Control of the mean nearest-neighbour distance of FeB (Pnma) by way of the biaxial strain in the (001) plane

The aim is to find the biaxial strain in the (001) plane at which FeB (Pnma) has a mean nearest-neighbour distance of 1.9418 Å, to within 0.0020 Å. Each run uses PET-OMat-S in UPET. Calculations are available only at -2.25, -1.5, -0.75 and 0 %.

Starting at 0 %, the calculation returns 1.9655 Å.

The current result is too high, and stretching a crystal usually moves its atoms apart. This points to −1.5 % as the next setting. The run there gives 1.9426 Å. This is within the tolerance, and the search ends.